Here, 15 crystals that contain arsenic are candidates. One of them should have a density of 3.334 g/cm³, within 0.100 g/cm³. The candidates are calculated one by one with SCAN, using GPAW.

For each candidate, the mean atomic mass is known in advance. The values are as follows.

| candidate | mean atomic mass (u) |
|---|---|
| Al2AsP (P-4m2) | 40 |
| Ga2AsP (P3m1) | 61 |
| AlAs (NiAs type) | 51 |
| InAs (zinc blende) | 95 |
| B4AsN3 (P3m1) | 20 |
| In2SbAs (P-4m2) | 107 |
| GaInAsP (Pmm2) | 73 |
| KAsCO (R3m) | 36 |
| GaBAsP (Pmm2) | 47 |
| Al3InSb2As2 (Pmm2) | 74 |
| SnAs (rock salt) | 97 |
| Mg2CdAs2 (P-3m1) | 62 |
| AlGa2AsP2 (P3m1) | 51 |
| Al2SbAs (P-4m2) | 63 |
| Cs2AgAsCl6 (Fm-3m) | 66 |

The choice is guided by earlier results for crystals that contain arsenic. In these, a higher mean atomic mass mostly went with a higher density. First, Mg2CdAs2 is calculated. The result is 4.714 g/cm³. The result is too high. A lower mean atomic mass is therefore sought. Al2AsP is chosen (40 u), and it gives 3.070 g/cm³. The last two results are joined by a straight line. It meets the target near a mean atomic mass of 44 u. So GaBAsP is taken, at 47 u, and gives 4.604 g/cm³. Among the untried candidates, none has a mean atomic mass between 40 u and 47 u. This interval is where the wanted crystal is expected, given the results so far and the search rule. The search is therefore ended without a hit. The closest value was 3.070 g/cm³, for Al2AsP.